For Si2N2O (Cmc2_1) I look for the strain along [100] under uniaxial stress at which the minimum direct gap comes to 5.67 eV, within 0.02 eV, using r2SCAN+rVV10 calculations in VASP 6.6.1. These values rest on structures that had already been relaxed, using LDA rather than the present method. Keep in mind that the only settings I am able to compute are -2, -1, 0, +1 and +2 %.

My first calculation is at 0 %. It gives 5.53 eV. The result lies below the target, and a second run is needed to find the direction. At −2 % it comes out at 5.68 eV. That is within the tolerance, so I stop here.